**Tuning the band gap of GaBAsP (R3m) by varying the biaxial strain in the (0001) plane**

To find the biaxial strain in the (0001) plane at which GaBAsP (R3m) has a band gap of 1.63 eV (within 0.02 eV), I ran G0W0@r2SCAN calculations in VASP. These runs start from structures that had already been relaxed with HSE06. Only -1.2, 0, +1.2 and +2.4 % are available as settings for the runs.

The first run, at 0 %, gives 1.46 eV. The result lies below the target, so a second point is needed to find the direction. At +1.2 % the value is 1.57 eV. A linear estimate from the last two points puts the target near +1.9 %. The closest setting that can be run is +2.4 %, and it gives 1.63 eV. At +2.4 % the result is 1.63 eV, so the target is met after three runs.